The task was to find a crystal with a maximum zone-centre phonon frequency without LO shift of 382 cm⁻¹, within 20 cm⁻¹, among 11 crystals of four elements. Calculations used MACE-MPA-0 in MACE, one crystal after another.

The mean atomic mass did not need calculating. It was known for all candidates, as follows.

```
candidate	mean atomic mass (u)
ZrSn2Pb3O9 (P4/mmm)	72.95
LaSc2S4Br (P4/mmm)	54.62
CaGdCuO4 (I4mm)	46.41
Ba2CeSnO6 (P4/mmm)	62.95
Ti3Co2NiSi3 (Amm2)	44.93
BaRu2PbO6 (Imm2)	64.27
Sc2In3B3N8 (Pm)	36.18
Ti2Pt2SiGe (R3m)	97.77
VCo2NiSi2 (Pmn2_1)	47.28
Al6NiPt2Ru3 (Cmmm)	76.16
NaAgIBr (R3m)	84.42
```

The choice followed earlier results for crystals of four elements. In these, the maximum zone-centre phonon frequency without LO shift was mostly lower where the mean atomic mass was higher.

We started with Ti3Co2NiSi3. It gave 407 cm⁻¹.

This was too high. We picked VCo2NiSi2, with a higher mean atomic mass of 47.28 u. The result was 388 cm⁻¹.

This was the crystal we were looking for. The search stopped.